The question is at which pressure the volume per atom of Cd2TeSe (P3m1) reaches 29.8 Å³, within 0.2 Å³. It is answered by calculations with PET-OMAD-S in UPET 0.3.1. At settings other than 0, 2, 4 and 8 GPa, no runs could be done.

The first run, at 8 GPa, gives 27.3 Å³. It is known that pressure lowers the volume per atom. With the current value too low, the search therefore moves to 2 GPa, where the result is 29.9 Å³. This result is close enough to the target of 29.8 Å³, so the search stops here, after two runs in total. By interpolation between the runs, the setting that gives exactly 29.8 Å³ is about 2.23 GPa.